# Screening crystals of four elements by mean nearest-neighbour distance

Calculations with PBE in GPAW 26.7.0 search 14 crystals of four elements for a mean nearest-neighbour distance of 1.94 Å, within 0.03 Å, one candidate at a time.

For every candidate, the mean atomic mass is available beforehand and appears in the table below.

```
candidate           mean atomic mass (u)
Sr2ZrPbO6 (C2/m)                    57.0
Zn4SnTe4Se (P4mm)                   97.0
CoH2SeO5 (C2/c)                     24.4
TaVMoSi6 (P2)                       55.2
SiGePbC (R3m)                       80.0
FeCoNiPt (Pmmm)                     92.1
Na4TaSbAs4 (I222)                   69.4
NaTi2BiO6 (C2/m)                    42.4
LaTiTeO2 (P4/mmm)                   69.3
MgZr4GeC2 (P-6m2)                   60.7
Zn7Hg2Te6S3 (Cm)                    95.6
Ag2Hg2BrCl3 (Pmm2)                 100.4
TiAl2Ru2W (Imm2)                    81.3
K2OsBrF5 (I4mm)                     49.3
```

Earlier results for crystals of four elements show that those with a higher mean atomic mass mostly have a larger mean nearest-neighbour distance, and this guides the choice of the next candidate.

1. For the first candidate, TaVMoSi6, the calculation gives 2.52 Å.
2. The value lies above the target, and CoH2SeO5, with a lower mean atomic mass of 24.4 u, comes next. The calculation yields 1.50 Å.
3. A linear estimate calls for a mean atomic mass of about 37.7 u. The nearest candidate still untried is NaTi2BiO6, at 42.4 u, and its result is 1.95 Å.

This meets the target of 1.94 Å, so this crystal is the one sought.